The aim of this search is the share of As replaced by P that brings the volume per atom of AlInAs2 (P-4m2) to 24.296 Å³ within 0.100 Å³. All runs use SevenNet-l3i5 in SevenNet. I can only run calculations at the following settings: 0, 25, 50, 75 and 100 %.

At 50 % I get 24.930 Å³.

The result lies above the target. To find out which way to go, I added a run at 0 %, with a result of 26.538 Å³.

On a linear estimate through the last two runs, the target lies at about 70 %. I used 75 %, the nearest available, and obtained 24.265 Å³.

Since this is within the tolerance, no further runs were needed.